Goal: find which of 8 crystals of the WC type has a mean nearest-neighbour distance of 2.7683 Å, within 0.0200 Å. We calculate the mean nearest-neighbour distance one candidate at a time with PW91 in VASP. Known mean atomic mass values for the candidates:

```
candidate	mean atomic mass (u)
InN	64.41
NbN	53.46
PtMo	145.52
IrMo	144.09
RuMo	98.51
AgMo	101.91
CoPd	82.68
WP	107.41
```

Among crystals of the WC type, a higher mean atomic mass mostly goes with a larger mean nearest-neighbour distance in earlier results. We use that to guide the choice.

WP goes first and gives 2.4716 Å.

That falls short. Trying a higher mean atomic mass with PtMo (145.52 u) gives 2.7922 Å.

Drawing a straight line through the two latest points suggests a mean atomic mass near 142.68 u. So next is IrMo (144.09 u): 2.7628 Å.

That settles it: this is the crystal we were looking for.